Search over share of I replaced by Cl for a target lattice parameter a in MgI2 (CdI2 type)

Calculations with r2SCAN+D3(BJ) in GPAW 26.7.0 were run to find the share of I replaced by Cl that brings the lattice parameter a of MgI2 (CdI2 type) to 3.63 Å, within 0.03 Å. Only the following settings are available for the runs: 0, 16.7, 83.3 and 100 %.

Starting at 16.7 %, the calculation yields 4.07 Å. Too high so far. A single run cannot show the direction, so the next run is at 83.3 %, which gives 3.71 Å. According to a straight line through the last two runs, about 98 % should meet the target. The run at 100 %, the closest setting, gives 3.62 Å. With this, the search is complete after three runs.